This search uses GFN1-xTB in tblite 0.8.0 to calculate the maximum zone-centre phonon frequency without LO shift of 10 crystals that contain germanium, one at a time, until one comes to 778 cm⁻¹ within 20 cm⁻¹.

The table below shows each candidate's volume per atom, as found in earlier calculations.

| candidate | structure | volume per atom (Å³) |
|---|---|---|
| Ge4Sn | R3m | 25.850 |
| Si5GeC6 | P3m1 | 11.443 |
| Si4Ge5Sn | R3m | 24.003 |
| Ge15C | Amm2 | 22.720 |
| Si3Ge4Sn | P-4m2 | 24.184 |
| Si3Ge4Sn | P-43m | 24.075 |
| Si5Ge2Pb | R3m | 24.710 |
| Si4Ge5Sn | I-4 | 23.847 |
| TaSi3Ge3C | P3m1 | 19.192 |
| NbSi3Ge2C2 | Cm | 15.354 |

Among crystals that contain germanium, a larger volume per atom has mostly gone with a lower maximum zone-centre phonon frequency without LO shift in earlier results. That is used here to pick candidates. Candidate one is Ge15C, and it gives 428 cm⁻¹. That is too low, so a crystal with a smaller volume per atom is next: NbSi3Ge2C2, whose volume per atom is 15.354 Å³. It gives 820 cm⁻¹. The result is above the target. Moving to a larger volume per atom, we try TaSi3Ge3C (19.192 Å³), which gives 765 cm⁻¹. This crystal meets the target, so the search is done.